**The pressure required for a given volume per atom of Co3NiSi4 (R3)**

The question considered here is at which pressure the volume per atom of Co3NiSi4 (R3) reaches 10.60 Å³, to within 0.01 Å³. It is answered by calculations with r2SCAN in VASP. Only the settings 0, 1.5, 3 and 6 GPa are accessible to calculation.

At 0 GPa, the starting point, the result is 10.64 Å³.

The value obtained so far is too high. Since pressure lowers the volume per atom, the next run is made at 1.5 GPa, which gives 10.58 Å³. No available setting meets the tolerance. The results for 0 GPa and 1.5 GPa, which are neighbours, enclose the target of 10.60 Å³, and linear interpolation between them places it at about 1.0 GPa. The nearest result is that of 1.5 GPa, namely 10.58 Å³.